**Finding the pressure that gives TaAlRu2 (Heusler) the wanted mean nearest-neighbour distance**

For TaAlRu2 (Heusler), which pressure gives a mean nearest-neighbour distance of 2.6428 Å within 0.0020 Å? Calculations with PBE in Quantum ESPRESSO answer this. Runs are possible at 0, 5, 10 and 15 GPa only.

At 0 GPa, the first calculation gives 2.6763 Å. Current result: too high. From physics, pressure usually brings the atoms closer together. So the search moves to 5 GPa. Result: 2.6587 Å. By a straight line through the last two results, the target lies at about 9.5 GPa. Closest setting: 10 GPa. It gives 2.6426 Å. 2.6426 Å at 10 GPa is close enough to 2.6428 Å. The search ends after three runs.